Calculations with PBEsol in VASP were run to find the share of In replaced by Al that brings the lattice parameter b of In4Sb2AsP (Pm) to 4.399 Å, within 0.010 Å. At present, runs can be set up at 0, 37.5, 62.5, 87.5 and 100 % only.

The search begins at 100 %, which gives 4.135 Å.

Because the opening run already used the outermost setting and came out too low, the search could move in one direction only. The next run used 87.5 %, with the result 4.159 Å.

Since the last step did not go far enough, 62.5 % is tried next, giving 4.207 Å.

At 37.5 %, beyond the last setting in the same direction, the result is 4.270 Å.

Still short of the target after a step in the right direction, the search moves on to 0 %, which gives 4.404 Å.

The target of 4.399 Å is met within the tolerance, and no further runs are needed.

By interpolation, the value of exactly 4.399 Å corresponds to about 1.4 %.